Finding the thickness of a film with (10-10) faces that gives ZnS (wurtzite) a set mean nearest-neighbour distance

We want the thickness of a film with (10-10) faces at which the mean nearest-neighbour distance of ZnS (wurtzite) reaches 2.244 Å, within 0.002 Å. PBEsol calculations in GPAW 26.7.0 answer this. Our data set gives results at 6.6, 9.8, 13.1 and 16.4 Å only.

We start at 16.4 Å. The result is 2.286 Å. The first run used a setting at one end of the range and gave a value that is too high. Only settings on one side remain. The next run therefore uses 9.8 Å, which gives 2.265 Å. The last step goes the right way but not far enough. We move on to 6.6 Å. It gives 2.243 Å. That is close enough to 2.244 Å, and we stop here after three runs.